Biaxial strain in the (0001) plane and the volume per atom of MgZn4O5 (R3m)

The question here is at which biaxial strain in the (0001) plane the volume per atom of MgZn4O5 (R3m) comes within 0.03 Å³ of 12.34 Å³. I answered it with rigid-ion Morse calculations in LAMMPS. Only the settings 0, +1.5, +3 and +4.5 % are open to calculation here.

At +1.5 %, the first run gives 11.94 Å³.

So far the value is too low. Since stretching a crystal usually gives it more volume, I moved to +4.5 %, which gives 12.34 Å³. With this result the search is finished, after two runs in total.